This search sought the biaxial strain in the (110) plane giving CdCu2GeTe4 (I-4) a density of 5.66 g/cm³, within 0.01 g/cm³. All runs used PBE with the unnamed plane-wave code. Runs were possible only at -0.75, 0, +0.75 and +1.5 %.

At 0 %, the first run gave 5.76 g/cm³. The last value came out too high. As stretching a crystal usually lowers its density, the appropriate side was clear, and +0.75 % produced 5.71 g/cm³. A straight line through the last two runs reached the target at about +1.50 %. The nearest available setting, +1.5 %, gave 5.66 g/cm³. That met the target of 5.66 g/cm³ within the tolerance, which closed the search.

The runs were carried out in the following order.

```
strain (%)  density (g/cm³)
0                      5.76
0.75                   5.71
1.5                    5.66
```